**Matching a chosen mean nearest-neighbour distance within a set of crystals of space group R-3c**

Goal of this workflow: among 13 crystals of space group R-3c, find one whose mean nearest-neighbour distance is within 0.0300 Å of 1.8577 Å. The candidates are calculated one at a time in SevenNet at the SevenNet-0 level. To guide the choice, here is the known mean atomic mass of each candidate.

| candidate | mean atomic mass (u) |
|---|---|
| YCrO3 | 37.8 |
| DyAlO3 | 47.5 |
| LaAlO3 | 42.8 |
| Al2O3 | 20.4 |
| ScNiO3 | 30.3 |
| GaInO3 | 46.5 |
| YTiO3 | 37.0 |
| Lu2S3 | 89.2 |
| AgAu2Sn3 | 143.0 |
| Sc2O3 | 27.6 |
| KBiO3 | 59.2 |
| InBO3 | 34.7 |
| LiTaO3 | 47.2 |

For crystals of space group R-3c, earlier calculations suggest that mean atomic mass and mean nearest-neighbour distance tend to rise together. The choice of the next candidate follows this trend. To begin, we calculate AgAu2Sn3 and obtain 2.8885 Å. Above target. Going to a lower mean atomic mass, we calculate LaAlO3 (42.8 u) and get 2.0362 Å. Drawing a straight line through the two latest results, we expect the target near a mean atomic mass of 21.8 u. The closest remaining candidate is Al2O3 (20.4 u), which gives 1.8740 Å. That matches 1.8577 Å within the tolerance, so this crystal is the one, found after three runs.